### Looking through crystals that contain gallium for a set value of band gap

Aim: find among 11 crystals that contain gallium one whose band gap is 0.51 eV, within 0.07 eV. Candidates are run one by one with optB88-vdW in CP2K 2026.2. The crystal structures had been relaxed beforehand with r2SCAN. The mean atomic mass of every candidate is already known and is listed below.

```
candidate	structure	mean atomic mass (u)
GaInN2	R-3m	53.14
Ti5Ga4	P6_3/mcm	57.58
AlGa4P5	R3m	46.07
Al2Ga5Ge	P3m1	59.40
YSc4GaN6	Cmmm	35.21
AlGaIn2As2N2	Pc	63.03
GaIn4BN6	Cm	51.99
HfGaNi	P-62m	102.30
GaInAs2	R3m	83.60
ScGaSiGeO7	P1	29.76
Ga5AsP3N	Imm2	53.05
```

For crystals that contain gallium, earlier data show a smaller band gap mostly accompanying a higher mean atomic mass. That trend informs which candidate comes next.

1. We begin with AlGaIn2As2N2. Its band gap is calculated as 0.00 eV.
2. The value falls short, so we pick Ga5AsP3N, with a lower mean atomic mass of 53.05 u. Result: 0.47 eV.

This crystal is the one sought, and the search ends.